### Crystals of space group R3m screened for a given volume per atom

The aim was to find which of 8 crystals of space group R3m had a volume per atom of 22.285 Å³, within 0.200 Å³. The volume per atom was calculated for one candidate at a time with HSE03 in the unnamed code. The mean atomic mass of each candidate was already known and is listed below.

```
candidate   mean atomic mass (u)
AgCSN                       41.5
CuCSN                       30.4
Ga3InBSb5                   94.4
In2CuAu2Sb                 134.8
In2Au2PdSb                 142.0
Ga3InBBi5                  138.0
Ga3InBAs5                   70.9
In2Au2SnSb                 144.0
```

The candidates were ordered using earlier results for crystals of space group R3m: in those, a higher mean atomic mass mostly meant a larger volume per atom. Ga3InBBi5 came first and gave a volume per atom of 31.108 Å³. This was too high, so a crystal with a lower mean atomic mass came next: CuCSN, whose mean atomic mass was 30.4 u. It gave 17.955 Å³. A linear estimate from the last two results pointed to a mean atomic mass of about 65.8 u. The nearest remaining candidate was Ga3InBAs5 (70.9 u), which gave 22.202 Å³. Its result matched 22.285 Å³ within the tolerance, which made it the crystal looked for.